The question is at which pressure the band gap of LaLuMgO4 (I4mm) reaches 4.197 eV, within 0.006 eV, and TASK calculations in GPAW 26.7.0 are used to find it. These calculations start from structures that had already been relaxed with r2SCAN. Only 0, 3, 6, 9 and 12 GPa are available as settings for the runs.

Starting at 0 GPa, the calculation yields 4.298 eV. The first run used the setting at the very end of the range, and its result was too high, so the search continued with the settings on the only side left, beginning with 6 GPa. It gave 4.239 eV. A straight line through the last two runs reaches the target at about 10.3 GPa. The nearest available setting is 9 GPa, which gives 4.208 eV. Since the value moved the right way but fell short, 12 GPa comes next and gives 4.179 eV. Both 9 GPa and 12 GPa were run, and the target of 4.197 eV sits between their results, but neither is close enough to count. Of the two, 9 GPa is closer at 4.208 eV. Drawing a straight line between the two results gives an estimate of about 10.1 GPa.